For Mg3MnTe4 (P-4m2), we seek the biaxial strain in the (001) plane at which the band gap equals 1.708 eV within 0.004 eV, using PBE calculations in VASP 6.6.1. For reference, the available settings are 0, +0.75, +1.5 and +2.25 %, and no others.

At 0 %, the first calculation yields 1.760 eV. A value above the target at the outermost setting leaves settings on one side only. The next, +1.5 %, yields 1.706 eV.

The result meets the target within the tolerance, which ends the search after two runs. Between the runs made, 1.708 eV is reached at about +1.444 %, according to an interpolation.